Our target is a formation energy of −0.09 eV/atom for AlGaIn2Sb4 (Pmm2), with a tolerance of 0.01 eV/atom. The setting we vary is the share of Sb replaced by As, and each run uses LDA in VASP. In this workflow the setting can take the values 0, 25, 50, 75 and 100 % and nothing in between.

The first run, at 25 %, gives −0.12 eV/atom. Since the result is too low and a single point says nothing about the direction, we add a run at 0 %, which gives −0.09 eV/atom. This meets the target within the tolerance, and the search is complete after two runs.